For AlIn3As2P2 (Cm), we look for the biaxial strain in the (100) plane at which the volume per atom comes to 26.34 Å³ within 0.04 Å³. All runs use CHGNet 0.3.0 and are done in the chgnet package. Runs can be done at 0, +1.5, +3 and +4.5 %, but not at any setting in between or beyond.

A first calculation at 0 % yields 26.13 Å³.

The current result is too low. Given that stretching a crystal usually gives it more volume, the setting +3 % is the sensible next step, and it yields 26.62 Å³.

From a straight line through the two latest results, the target should be reached at about +1.3 %. Running at +1.5 %, the nearest option, gives 26.35 Å³.

That meets the target of 26.34 Å³. The search is complete after three runs.